For 14 crystals of space group P4/mmm that contain selenium, the aim is to find one with a bulk modulus of 64.31 GPa (tolerance 2.00 GPa). The bulk modulus was obtained one candidate at a time, using PET-OMat-S in UPET. The following table lists the previously calculated formation energy of each candidate.

```
candidate   formation energy (eV/atom)
Mg3CdTe3Se                       -0.73
KGdIr2Se6                        -0.54
AlTlSeS                          -0.24
K3BaSe2Br                        -1.48
ScAgSe2                          -0.95
Sn4Te2SeS                        -0.31
K4SrSe2I2                        -1.32
Zn2TeSe                          -0.25
Ge2SeS                           -0.19
GePb3Se4                         -0.44
K3BaSe2I                         -1.36
PtGeTeSe                         -0.14
K3BaSe2Cl                        -1.55
MgHgTeSe                         -0.47
```

The choice was guided by a trend seen in earlier results for crystals of space group P4/mmm that contain selenium: a higher formation energy mostly comes with a higher bulk modulus.

A first calculation for MgHgTeSe yields 51.02 GPa. The value is too low. A candidate with a higher formation energy, Ge2SeS at -0.19 eV/atom, was calculated next and yields 68.73 GPa. The linear estimate based on the last two points gives a formation energy of about -0.26 eV/atom. Among the candidates not yet calculated, Zn2TeSe is closest at -0.25 eV/atom. It gives 64.75 GPa. This is therefore the crystal that was being looked for, with the target of 64.31 GPa met within tolerance.